Among 12 selenium-doped crystals, we searched for one with a substitution energy of -1.3 eV to within 0.3 eV. Each candidate was calculated in turn with HSE06 as implemented in the unnamed plane-wave code. Previous calculations give the distance to the site's neighbours of all candidates. They are summarised in the table that follows.

| candidate | crystal structure | defect | mean distance to neighbours (Å) |
|---|---|---|---|
| InAs | rock salt | Se-doped, cell of 32 atoms | 2.88 |
| Li7TaO6 | R3 | Se-doped, cell of 56 atoms | 2.38 |
| Ti2InN | P6_3/mmc | Se-doped, cell of 32 atoms | 2.36 |
| Y2Si2O7 | P2_1/m | Se-doped, cell of 44 atoms | 2.17 |
| BeCd3S4 | P-43m | Se-doped, cell of 32 atoms | 2.29 |
| ZrSiO4 | I4_1/amd | Se-doped, cell of 48 atoms | 2.10 |
| Zn2PN3 | Cmc2_1 | Se-doped, cell of 36 atoms | 2.32 |
| BeSiN2 | Pna2_1 | Se-doped, cell of 64 atoms | 2.15 |
| Ag2HgGeTe3S | Cm | Se-doped, cell of 32 atoms | 2.55 |
| Ta2O5 | Cmmm | Se-doped, cell of 42 atoms | 2.57 |
| In2S3 | R-3c | Se-doped, cell of 40 atoms | 2.71 |
| BaZnSnSb2 | Cmc2_1 | Se-doped, cell of 30 atoms | 3.17 |

For selenium-doped crystals, earlier results indicate that the substitution energy is mostly lower where the distance to the site's neighbours is larger. The choice of candidates follows this trend. For the first candidate, Se-doped Ti2InN, the substitution energy came out as 3.9 eV. To lower the result, the next candidate needed a larger distance to the site's neighbours. Se-doped InAs, with 2.88 Å, gave -1.3 eV. It is therefore the crystal that was looked for. The search required two runs.